The following runs, performed with AM05 in SIESTA 5.4.2, seek the share of O replaced by S that brings the lattice parameter a of ZnO (rock salt) to 4.87 Å, with a tolerance of 0.04 Å. Calculations are available only at the following settings: 0, 25, 50, 75 and 100 %.

The search begins at 25 %, where the result is 4.49 Å. As the result falls short of the target and the direction of change is not yet known, a further run follows at 75 %, giving 4.86 Å. With this result inside the tolerance, the search is complete after two runs.